The question is at which pressure the lattice parameter b of TaSbS4 (Cm) reaches 3.4100 Å, within 0.0030 Å. Calculations with PBE+D3(BJ) in VASP answer it. Runs could be performed at 0, 1.5, 3 and 4.5 GPa and at no other settings.

The initial run at 0 GPa yields 3.4308 Å. Since pressure usually shortens the lattice parameters and the present value is too high, 1.5 GPa is the natural next setting. It yields 3.4083 Å. The search thus ends after two runs, the target of 3.4100 Å being met within the tolerance.